# Screening crystals of space group Pm by transverse speed of sound

Looking among 11 crystals of space group Pm for a transverse speed of sound of 1.4 km/s within 0.1 km/s. Transverse speed of sound is calculated for one candidate at a time, with SevenNet-0 in SevenNet 0.13.0. The volume per atom of each candidate is known from earlier calculations.

\begin{tabular}{lr}
\hline
candidate & volume per atom (Å³) \\
\hline
Cd2SeSO8 & 13.74 \\
Mg4Te2SeS & 29.35 \\
Zr2TaWSi4 & 16.21 \\
Mg3Cu5O8 & 11.88 \\
MnCo3B4 & 7.86 \\
La3In4BiO12 & 14.44 \\
Ni3Ag2PdSn2 & 15.58 \\
Cd4Te2SeS & 32.09 \\
GdY3Ti4O12 & 11.81 \\
Ni3IrSi4 & 12.77 \\
Ni4Pt3IrSi8 & 13.84 \\
\hline
\end{tabular}

Earlier results for crystals of space group Pm show that those with a larger volume per atom mostly have a lower transverse speed of sound. This guides the choice.

The first candidate, MnCo3B4, gives 3.5 km/s. The result is too high, so Mg4Te2SeS follows, its volume per atom larger at 29.35 Å³. Result 2.2 km/s. To bring the result down, Cd4Te2SeS was tried, having a larger volume per atom of 32.09 Å³. It gives 1.4 km/s. It is within tolerance, so this is the crystal sought.